Selecting a crystal from crystals that contain hafnium by its maximum zone-centre phonon frequency without LO shift

The aim is to find, among 13 crystals that contain hafnium, a crystal with a maximum zone-centre phonon frequency without LO shift of 889.3 cm⁻¹, accepted within 20.0 cm⁻¹. Each candidate is calculated separately with PET-OMAD-S, using UPET 0.3.1. For each candidate, the mean nearest-neighbour distance is already known from previous calculations and is listed below.

```
candidate    structure  mean nearest-neighbour distance (Å)
Hf3AlN2           Immm                                2.249
Zr3HfSi8          Amm2                                2.563
Hf2TaVSi4         Pmmm                                2.567
HfGaPd2        Heusler                                2.745
Hf3Ta2Nb2N7        R3m                                2.201
ZrHf3Mo8           R3m                                2.802
HfTaNb2N4         P2/m                                2.191
HfTa2Si3C6        P3m1                                1.960
HfVWC2             R3m                                2.124
Hf2TiMoSi4        Pmmm                                2.571
HfTi2NbSi4        Pmmm                                2.604
Na2HfMoO6           R3                                2.019
Zr3HfSi4          Pmm2                                2.721
```

In earlier results for crystals that contain hafnium, the maximum zone-centre phonon frequency without LO shift mostly falls as the mean nearest-neighbour distance rises, so that a larger mean nearest-neighbour distance goes with a lower maximum zone-centre phonon frequency without LO shift. The candidates are chosen accordingly. The search begins with Hf3AlN2, which gives 517.6 cm⁻¹. Because the value is too low, the search turns to Na2HfMoO6, which has a smaller mean nearest-neighbour distance (2.019 Å). The calculation gives 888.6 cm⁻¹. This crystal is the one that was looked for, so the search ends here.